# Tuning the maximum atomic spin moment of AlFeCo2 (Heusler) through the share of Al replaced by In

To find the share of Al replaced by In at which AlFeCo2 (Heusler) attains a maximum atomic spin moment of 3.056 μB, within 0.006 μB, we performed a series of r2SCAN+rVV10 calculations with the unnamed plane-wave code. Since runs are possible only at 0, 33.3, 66.7 and 100 %, the answer is restricted to these values.

The first calculation, at 33.3 %, gives 2.989 μB. With the value below the target and only one run available, we probed the dependence with a calculation at 100 %, which gives 3.054 μB. The result is thus within the tolerance, and the search concluded after two runs in total.